Setting the lattice parameter a of MgZnIN (R3m) by pressure

At which pressure does the lattice parameter a of MgZnIN (R3m) reach 3.4643 Å, within 0.0070 Å? PBE+D3 calculations in SIESTA answer this. No setting other than 0, 4, 8, 12 and 16 GPa can be run.

A first calculation at 12 GPa returns 3.3909 Å.

It is known that pressure usually shortens the lattice parameters. The value so far is too low, so the search continues with 4 GPa, which yields 3.4596 Å. That result meets the target of 3.4643 Å within the tolerance. The search stops after two runs.